Target band gap for GeSe (Pnma): scan of number of layers

Which number of layers gives GeSe (Pnma) a band gap of 1.598 eV within 0.010 eV? Runs with HSE06@PBE in GPAW answer this. The structures used had been relaxed with rev-vdW-DF2. Runs are possible only at 1, 2, 3 and 4 layers.

The first run, at 4 layers, gives 1.321 eV. Since the first run, at an extreme setting, fell short, the remaining candidates all lie on one side. 2 layers gives 1.484 eV. Correct direction but too small a step. Run at 1 layer gives 1.595 eV. The search is complete after three runs, as this result lies within tolerance.